**Screening crystals of space group P-6m2 for a target degree of spin polarisation near the Fermi level**

Which of 10 crystals of space group P-6m2 has a degree of spin polarisation near the Fermi level of 32 %, within 2 %? The degree of spin polarisation near the Fermi level is calculated with PBE in GPAW 26.7.0, one candidate at a time. Relaxation of the structures had been done earlier, with rev-vdW-DF2. The candidates and their known mean atomic mass:

| candidate | mean atomic mass (u) |
|---|---|
| VMoS4 | 46 |
| MoPF | 49 |
| VWTe2Se2 | 108 |
| VTeSe | 86 |
| FeSbSe4 | 82 |
| VWTe2S2 | 92 |
| MoPI | 85 |
| TaFeSe4 | 92 |
| CrPI | 70 |
| VMoSe4 | 77 |

In earlier results for crystals of space group P-6m2, mean atomic masses and degrees of spin polarisation near the Fermi level mostly move in opposite directions: a higher mean atomic mass, a lower degree of spin polarisation near the Fermi level. The selection follows this trend. TaFeSe4 comes first and gives 13 %. The value falls short of the target, so the next candidate has a lower mean atomic mass. CrPI, at 70 u, gives 57 %. From the last two results, a linear estimate puts the target near a mean atomic mass of 82 u. The next candidate is therefore FeSbSe4, with 82 u. It gives 23 %. A straight line through the last two results puts the target at a mean atomic mass of about 79 u. Nearest among the rest is VMoSe4 (77 u), which gives 31 %. It meets the target 32 %, and the search ends with this crystal.